This search looks for the share of In replaced by Al at which the band gap of InAs (zinc blende) equals 0.659 eV, to within 0.070 eV. All runs are done with PBEsol in Quantum ESPRESSO. The available settings are 0, 25, 50, 75 and 100 %, and no others can be run.

At 100 %, the first value is 1.333 eV. The result of the first run, taken at an end of the available settings, is too high. This leaves the settings on one side only. With 50 %, the calculation gives 0.613 eV.

This is within the tolerance. The search is complete. Interpolated between the runs, 0.659 eV itself lies at about 53.2 %.